We search for the strain along [0001] under uniaxial stress that brings the uniaxial stress of FeNi2Pt (R-3m) to 1.97 GPa. The tolerance is 0.30 GPa. All runs use SevenNet-l3i5 in SevenNet. Calculations can be done for -1, -0.5, +0.5 and +1 % and for no other setting.

We start at -0.5 %. The result is -1.44 GPa. So far the result is too low. Since more stretching needs more tensile stress, the next run uses +0.5 %. The result is 1.36 GPa.

That step helped, but not enough. We go on to +1 %. There the value is 2.65 GPa. No setting meets the target. The results for the neighbours +0.5 % and +1 % bracket 1.97 GPa, but both miss the tolerance. The nearest is +0.5 %, at 1.36 GPa. Linear interpolation puts the target near +0.74 %.